We want the pressure at which LiSbO2 (P3m1) has a volume per atom of 14.04 Å³, give or take 0.05 Å³. The runs below use PBE+D3(BJ) in the unnamed code. The choice is limited to 0, 1, 2 and 4 GPa, so any answer has to be one of those.

At 0 GPa the result is 14.96 Å³.
At this point the result is too high. The physics helps here: pressure lowers the volume per atom. So 2 GPa is the sensible next step, and it returns 14.47 Å³.
Fitting a straight line to the last two runs suggests 3.8 GPa. The closest setting on offer is 4 GPa, and the result is 14.05 Å³.
The result is within the tolerance around the target, which ends the search after three runs.